# Finding a crystal with a chosen formation energy among crystals of space group C2/m

We look for a formation energy of -0.8359 eV/atom, within 0.0800 eV/atom, among 13 crystals of space group C2/m. The candidates are calculated one after the other with PBE, run in ABINIT 10.8.3. Earlier calculations give the volume per atom of each candidate. The table below lists these values.

```
candidate,volume per atom (Å³)
NaZr2BiO6,17.25
K4LiInF8,17.69
Al2O3,9.64
Zr2PtSnS8,23.27
Li2YScS4,19.29
NaTi2BiO6,15.76
Sr2HfSnO6,13.77
K4LiGaF8,16.02
Li2ScAsS4,18.08
Na2LiRh3O6,10.77
Li2ScBiS4,20.08
HfTiSn2S8,23.36
TiO2,12.13
```

Earlier results for crystals of space group C2/m show that those with a larger volume per atom mostly have a higher formation energy. We use this to guide the choice. Our first calculation is for Li2ScAsS4. The formation energy is -1.1822 eV/atom. We are below the target, so the next crystal should have a larger volume per atom. Li2YScS4 fits, with 19.29 Å³, and gives -1.8285 eV/atom. For Li2YScS4 the value went the wrong way, although the rule of thumb said otherwise. The volume per atom alone does not decide the outcome, and we continue. We are below the target, so the next crystal should have a larger volume per atom. HfTiSn2S8 fits, with 23.36 Å³, and gives -0.8378 eV/atom. This crystal meets the target of -0.8359 eV/atom. The search took three runs.